**Co2PI (P-6m2): setting the volume per atom by way of the pressure**

Using SevenNet-0 in SevenNet 0.13.0, we look for the pressure that brings the volume per atom of Co2PI (P-6m2) to 16.13 Å³, within 0.10 Å³. Keep in mind, though, that runs are possible at 0, 5, 10 and 15 GPa and nowhere in between.

Beginning at 0 GPa, the result is 16.86 Å³. What we have so far is too high. Physics helps here: pressure lowers the volume per atom. Following that, the next setting is 10 GPa, and it gives 15.36 Å³.

From the last two runs, a straight line suggests about 4.9 GPa. So 5 GPa is next, being the nearest we have, and it comes out at 16.08 Å³. This lands close enough to 16.13 Å³, so we are done after three runs.